The problem is to find which of 9 crystals of space group Cm has a band gap of 2.958 eV, within 0.060 eV. The band gap is calculated with BLYP in Quantum ESPRESSO 7.5, for one candidate at a time. All structures entered the calculations in the form obtained from an earlier relaxation with PBEsol. Each candidate's mean atomic mass is known already, and the table below lists it.

| candidate | mean atomic mass (u) |
|---|---|
| MgZn2Cd3O6 | 49.0 |
| BaSr2CdSiGe4 | 82.6 |
| Ge3SnSe4 | 81.6 |
| In6SbAs4P | 95.1 |
| Al6SbAs4P | 51.2 |
| ScGaO3 | 32.5 |
| Al2GaIn2P5 | 50.8 |
| Ge3SnTe4 | 105.9 |
| SiGe3Sn2N8 | 42.5 |

The choice is guided by a tendency seen in earlier results for crystals of space group Cm: a higher mean atomic mass mostly goes with a smaller band gap.

The first candidate is Ge3SnTe4. Its band gap comes out as 0.304 eV.

Since the value is too low, the next candidate should have a lower mean atomic mass. We choose ScGaO3 (32.5 u), which gives 2.970 eV.

This meets the requirement, and the search is complete after two runs.